Finding the biaxial strain in the (010) plane that gives TaNbVCN2 (Amm2) a wanted strain normal to the plane

Our aim is to tune the biaxial strain in the (010) plane until the strain normal to the plane of TaNbVCN2 (Amm2) equals 2.392 % within 0.200 %, with every step computed using PBEsol in VASP. A run is possible at each of -3, -1.5, +1.5 and +3 %, and these are the only settings we can use.

A first calculation at +1.5 % returns −1.027 %.

The result up to this point is too low. It is known that a crystal that is stretched in a plane usually gets thinner across it, so the setting has to be shifted accordingly, and with −3 % the calculation gives 2.412 %.

The result is close enough to the target value of 2.392 % to fall within the tolerance, and the search is complete after two runs.